**The volume per atom of GaInAs2 (P-4m2) as a function of biaxial strain in the (001) plane**

The question here concerns GaInAs2 (P-4m2): for what biaxial strain in the (001) plane is its volume per atom equal to 25.05 Å³, within 0.03 Å³? I address it with LDA, as implemented in CP2K 2026.2. The available data are limited to the settings -0.8, 0, +0.8 and +1.6 %.

I started the search at 0 %, where the value comes out as 24.86 Å³.

The search has so far produced a value that is too low. As stretching a crystal usually gives it more volume, the setting to try next is +0.8 %. Its result is 25.05 Å³. That is close enough to 25.05 Å³, and the search is complete.